The question is which of 16 films with (100) faces reaches an ionisation energy of 5.381 eV, within 0.100 eV. I compute the candidates one by one with PBEsol in Quantum ESPRESSO 7.5.

The band gap of each candidate is known from earlier calculations and is listed below.

\begin{tabular}{lrrr}
\hline
candidate & crystal structure & film & band gap (eV) \\
\hline
SnO2(100) & I4/m & 10.7 Å & 0.822 \\
Sc3InN4(100) & I4/mmm & 4.5 Å & 1.377 \\
NaGeNO(100) & Pca2\_1 & 11.2 Å & 2.308 \\
LaYV2O8(100) & I-4m2 & 10.9 Å & 2.801 \\
KLaC2O6(100) & Pmn2\_1 & 7.7 Å & 3.425 \\
Al5As4P(100) & I-4 & 13.4 Å & 0.342 \\
CsHF2(100) & I4/mcm & 9.2 Å & 6.353 \\
TaNO(100) & P2\_1/c & 9.8 Å & 1.609 \\
Zn2HgSeS2(100) & Imm2 & 5.9 Å & 1.607 \\
Cd4HgTe5(100) & Imm2 & 6.9 Å & 1.312 \\
GaInTeS(100) & Pmn2\_1 & 8.2 Å & 0.470 \\
Y2Sc3N5(100) & C2/m & 19.0 Å & 0.306 \\
AlBN2(100) & Pmn2\_1 & 7.1 Å & 2.933 \\
CO2(100) & P4\_12\_12 & 8.1 Å & 4.763 \\
AlGa2As2P(100) & I-4m2 & 7.9 Å & 1.000 \\
InHO2(100) & Pmn2\_1 & 4.9 Å & 1.557 \\
\hline
\end{tabular}

In earlier results for films with (100) faces, the ionisation energy mostly rises with the band gap, so a larger band gap points to a higher ionisation energy. I picked candidates on that basis.

The first candidate is SnO2(100), with an ionisation energy of 7.268 eV. The result is too high. I move to a smaller band gap and try Al5As4P(100) (0.342 eV), which gives 4.824 eV. From a straight line through the last two points, the target should lie at a band gap of about 0.451 eV. Among the remaining crystals, GaInTeS(100) at 0.470 eV is closest. It gives 5.411 eV. With this result, the search is complete. This is the crystal I was after.